**Searching films that contain hafnium for a crystal with a chosen surface energy**

Among 11 films that contain hafnium, the search looks for one whose surface energy comes to 1.6 J/m², give or take 0.1 J/m², calculating candidates one by one with LDA in VASP. For every candidate, the mean nearest-neighbour distance is known from previous calculations, as the following table shows.

\begin{tabular}{lrrr}
\hline
candidate & crystal structure & film & mean nearest-neighbour distance (Å) \\
\hline
Sr2HfTiO6(100) & I4/m & 5.5 Å & 1.9897 \\
Hf3TiC4(11-20) & R-3m & 4.8 Å & 2.1795 \\
HfTiC2(11-20) & R-3m & 4.7 Å & 2.1379 \\
HfNbCN(11-20) & R3m & 4.7 Å & 2.1394 \\
HfO2(001) & rutile & 6.4 Å & 1.9299 \\
HfSiC2(11-20) & P3m1 & 6.7 Å & 1.8925 \\
HfN(001) & rock salt & 4.5 Å & 2.1814 \\
HfSiO4(110) & I4\_1/amd & 6.9 Å & 1.7123 \\
HfC(001) & rock salt & 4.6 Å & 2.1745 \\
HfTi2N2O(110) & I4mm & 8.6 Å & 2.0681 \\
HfSnO4(100) & Cmmm & 10.1 Å & 2.0047 \\
\hline
\end{tabular}

Among films that contain hafnium, the mean nearest-neighbour distance and the surface energy tend to rise together in earlier results, so a larger mean nearest-neighbour distance points to a higher surface energy. This helps decide where to look.

To start with, HfO2(001) is calculated and gives 1.9 J/m². Since the value is above the target, the search moves to a crystal with a smaller mean nearest-neighbour distance, namely HfSiC2(11-20) (1.8925 Å), which gives 1.8 J/m². Being too high, the result points towards a smaller mean nearest-neighbour distance, so HfSiO4(110) is tried next. Its mean nearest-neighbour distance is 1.7123 Å, and it yields 1.6 J/m². This result is close enough to the target of 1.6 J/m², which makes this crystal the one sought.